Work function of Ta2NbC3 (P-3m1) as a function of thickness of a film with (10-10) faces

The task is to find the thickness of a film with (10-10) faces at which the work function of Ta2NbC3 (P-3m1) reaches 4.197 eV, within 0.004 eV. PBE calculations in GPAW 26.7.0 provide the answer. The setup permits calculations at 5.5, 8.2, 11 and 13.7 Å and at no other settings.

The search begins at 8.2 Å, which gives 4.222 eV.

The value exceeds the target. A single run gives no direction, so we try 11 Å next and get 4.200 eV. This is close enough to 4.197 eV to meet the tolerance, so no further runs follow.